We are given 12 crystals with the half-Heusler structure and wish to find one whose maximum zone-centre phonon frequency without LO shift lies within 7.0 cm⁻¹ of 260.6 cm⁻¹. The maximum zone-centre phonon frequency without LO shift is computed for a single candidate at a time, with PET-OMat-S in UPET. From earlier calculations, the mean nearest-neighbour distance of each candidate is already known, as listed below.

```json
[
  {"candidate": "MgCuN", "mean nearest-neighbour distance (Å)": 2.2277},
  {"candidate": "MgAuN", "mean nearest-neighbour distance (Å)": 2.4173},
  {"candidate": "LuPdSb", "mean nearest-neighbour distance (Å)": 2.8229},
  {"candidate": "MgAgN", "mean nearest-neighbour distance (Å)": 2.3910},
  {"candidate": "ZrCoP", "mean nearest-neighbour distance (Å)": 2.4644},
  {"candidate": "LiSnBi", "mean nearest-neighbour distance (Å)": 3.1607},
  {"candidate": "HfPtSi", "mean nearest-neighbour distance (Å)": 2.6381},
  {"candidate": "LiCuBi", "mean nearest-neighbour distance (Å)": 2.7530},
  {"candidate": "NbInPt", "mean nearest-neighbour distance (Å)": 2.7215},
  {"candidate": "ZnCuP", "mean nearest-neighbour distance (Å)": 2.4568},
  {"candidate": "MnAuSb", "mean nearest-neighbour distance (Å)": 2.7999},
  {"candidate": "PtSiC", "mean nearest-neighbour distance (Å)": 2.3742}
]
```

Previous results for crystals with the half-Heusler structure suggest that a larger mean nearest-neighbour distance generally accompanies a lower maximum zone-centre phonon frequency without LO shift. The choice of candidate is guided by this.

Starting with ZrCoP, the calculation gives 296.8 cm⁻¹.

The result is above the target. The next candidate should have a larger mean nearest-neighbour distance, and HfPtSi, at 2.6381 Å, gives 258.1 cm⁻¹.

This crystal is therefore the one we wanted, found after two runs.